## Search among films that contain potassium for a target ionisation energy

The aim is to find, among 12 films that contain potassium, one with an ionisation energy of 3.92 eV within 0.10 eV. Candidates are calculated one at a time with HSE06 in VASP. Structural relaxation had been carried out earlier with PBEsol, not with the method of these calculations. The table below lists the band gap for each candidate, taken from earlier calculations.

\begin{tabular}{lrrr}
\hline
candidate & crystal structure & film & band gap (eV) \\
\hline
CsKZn2P2(11-20) & – & 8 Å, Cs at the surface & 1.96 \\
KLaTiO4(100) & P4/nmm & 3.8 Å & 4.90 \\
KNa2Cl3(010) & Immm & 14.8 Å & 6.24 \\
KMgBi(100) & – & 7 Å, K at the surface & 0.83 \\
KScO2(11-20) & R-3m & 6.4 Å & 3.89 \\
KI(001) & – & 10 Å, K at the surface & 5.01 \\
Cs2KI3(001) & – & 10 Å, Cs at the surface & 4.53 \\
KNaI2(11-20) & R-3m & 9.4 Å & 4.42 \\
K2NaF3(110) & – & 11 Å, Na at the surface & 6.49 \\
KNaZn2P2(11-20) & – & 8 Å, Na at the surface & 2.22 \\
KCaCO3F(11-20) & P-6m2 & 12.7 Å & 5.62 \\
KH(110) & rock salt & 4.0 Å & 3.35 \\
\hline
\end{tabular}

Among films that contain potassium, a larger band gap has in earlier results mostly gone with a higher ionisation energy. The search makes use of this.

1. First, KH(110) is calculated, giving 4.20 eV.
2. This is too high, so a crystal with a smaller band gap is taken next: KNaZn2P2(11-20), whose band gap is 2.22 eV. It gives 5.09 eV.
3. The result for KNaZn2P2(11-20) moved away from the target, contrary to the rule of thumb. The band gap therefore does not decide the matter alone. The search continues. As the value is above the target, KMgBi(100) is tried next, having a smaller band gap (0.83 eV). It yields 3.90 eV.

This matches the target of 3.92 eV within the tolerance, so the search is complete.